**Searching crystals that contain aluminium for a chosen shear modulus**

The task is to find which of 12 crystals that contain aluminium has a shear modulus of 98.94 GPa, to within 3.00 GPa. Calculations with r2SCAN in the unnamed plane-wave code give the shear modulus of one candidate at a time. Earlier calculations give the formation energy of each candidate, as the table below lists.

```
candidate,structure,formation energy (eV/atom)
BaAlGa,P-6m2,-0.44
Al6Cu3PtRu2,P4/mmm,-0.59
Al4GaCo5,P4/mmm,-0.47
Sc2AlInO6,R3,-3.15
LuAl3O6,R3,-3.37
Al2In2As3P,Pm,-0.50
Al5RhW2,P4/mmm,-0.14
Al5Co4Pt,P4/mmm,-0.62
HfZn3Al3,R-3m,-0.15
Al4SiSnO10,Amm2,-2.87
ScAl2InO6,R3,-3.03
Al2SbAs,P-4m2,-0.41
```

Earlier results for crystals that contain aluminium show that those with a higher formation energy mostly have a lower shear modulus, and this guides the choice of the next candidate.

For the first candidate, Al2SbAs, the calculation gives 37.87 GPa. The result falls short of the target. We turn to a crystal with a lower formation energy, Al4SiSnO10 with −2.87 eV/atom, and obtain 100.29 GPa. With this result, the search has found the crystal it looks for.